## Finding the share of Se replaced by Sb that gives ZrHf2Te2Se4 (C2/m) a target density of states near the Fermi level

At which share of Se replaced by Sb does the density of states near the Fermi level of ZrHf2Te2Se4 (C2/m) reach 0.210 states/eV per atom, within 0.008 states/eV per atom? We answer this with PBE+D3(BJ) calculations in VASP 6.6.1. Our choice is restricted to 0, 8.33, 12.5 and 25 %, because these are the only settings at which a run can be done.

The starting run at 25 % comes out at 0.366 states/eV per atom.

The first run used a setting at one end of the range, and its value came out too high. That leaves only settings on one side, so the next run uses 8.33 %, which gives 0.283 states/eV per atom.

The last step went the right way but not far enough, so we go further, to 0 %. This gives 0.214 states/eV per atom.

With this, we are within the tolerance of the target, and no further runs are needed.

The table below lists every run described above, in the order in which it was made.

| share replaced (%) | DOS within 0.4 eV of the Fermi level (states/eV per atom) |
|---|---|
| 25 | 0.366 |
| 8.33 | 0.283 |
| 0 | 0.214 |